Search over biaxial strain in the (010) plane for a target density in TiAlCoMo (Pmmm)

Using VASP 6.6.1 with PBE, we look for the biaxial strain in the (010) plane at which the density of TiAlCoMo (Pmmm) comes to 7.02 g/cm³, to within 0.02 g/cm³. At settings other than -3, -1.5, 0, +1.5 and +3 %, no runs can be done.

At 0 %, the first run gives 6.79 g/cm³. It is known that stretching a crystal usually lowers its density. With the current value too low, that points to -3 %, and the run there gives 7.01 g/cm³. This falls within the tolerance, so the search for 7.02 g/cm³ ends with two runs.